The question is at which pressure the change in volume per atom of ZnSO4 (F-43m) reaches -1.79 %, within 0.20 %. Calculations with PBEsol in Quantum ESPRESSO answer it. Values can be obtained at 1.5, 3, 4.5 and 6 GPa, but not in between.

Starting at 4.5 GPa, the value is -4.93 %. This is below the target. A second run, at 3 GPa, is needed to find the direction. It gives -3.45 %. A straight line through the last two runs reaches the target at about 1.3 GPa. The nearest setting available is 1.5 GPa. It gives -1.81 %. This is within the tolerance. The search ends here.